We determine the strain along [100] under uniaxial stress at which the uniaxial stress of HfSi (Pnma) reaches 0.978 GPa within 0.200 GPa, using PBE calculations in VASP 6.6.1. Calculations are available only at the following settings: -1, -0.5, +0.5 and +1 %.

The search starts at -0.5 %, giving -0.910 GPa. The result so far is too low. Given that more stretching needs more tensile stress, +0.5 % is chosen next and yields 0.887 GPa. This lies within the tolerance, and the search ends.